# Finding the pressure that gives CaCN2 (R-3m) a chosen lattice parameter a

For CaCN2 (R-3m), what pressure gives a lattice parameter a of 3.62 Å within 0.01 Å? Calculations with PBEsol, done in VASP, will tell us. Runs were not possible at arbitrary settings. We could use 0, 2, 4, 6 and 8 GPa and no others.

We begin at 0 GPa and obtain 3.66 Å. The result so far is too high. Since pressure usually shortens the lattice parameters, the next setting should lie on the side that corrects this, so we ran 2 GPa, which gave 3.62 Å. That is close enough to the target of 3.62 Å, and no further runs were needed. In total the search took two runs.